We require the share of Na replaced by Li that brings the lattice parameter a of NaBr (rock salt) to 5.71 Å (tolerance 0.03 Å). Runs were made with Quantum ESPRESSO at the PBEsol level. Only the settings 0, 25, 50, 75 and 100 % are available for calculation.

We began at 75 %, which gives 5.57 Å.

The value is below the target. With only one point the direction is unknown, so we tried 50 %, which gives 5.71 Å.

The result is within tolerance of the target of 5.71 Å, and the search closes here.